At what pressure does Si6Sn5 (C2/c) have a change in volume per atom of -8.7 %, within 0.4 %? PBEsol runs in VASP are used to find out. At 2, 4, 6 and 8 GPa a run is possible, and at no other setting.

Run one: 6 GPa, giving -7.5 %.

The value exceeds the target. To find the direction, a second run is made at 8 GPa. Result: -9.5 %.

The search ends without a match. Between the neighbouring settings 6 GPa and 8 GPa the target of -8.7 % is crossed, yet both results miss the tolerance. 8 GPa comes closest, at -9.5 %. Linear interpolation puts the target near 7.2 GPa.